The task is to find, among 10 crystals of space group P4mm, one with a formation energy of −1.9002 eV/atom, within 0.1000 eV/atom. Candidates are calculated one by one with SevenNet-l3i5 in SevenNet 0.13.0.

The table lists the mean atomic mass of each candidate, which is already known:

| candidate | mean atomic mass (u) |
|---|---|
| HfNbPb2O6 | 78.2 |
| Sr2TiSnO6 | 43.8 |
| Mg2ZnCdO4 | 36.3 |
| ZrTiNb2N4 | 47.6 |
| NaNbBi2O6 | 63.0 |
| InAg9SnSb | 110.5 |
| Al3CoNiPt | 65.6 |
| Ba2TiSnO6 | 53.7 |
| NiCu2Ir | 94.5 |
| CrInFeCu | 71.6 |

For crystals of space group P4mm, mean atomic mass and formation energy mostly rise together in earlier results. A higher mean atomic mass thus points to a higher formation energy. This rule is limited to crystals of space group P4mm.

First comes ZrTiNb2N4. The calculated formation energy is −1.3123 eV/atom. Since the result is too high, the next choice is Mg2ZnCdO4, with a lower mean atomic mass of 36.3 u. The calculation gives −1.8559 eV/atom. This crystal is the one we were looking for. The search ends after two runs.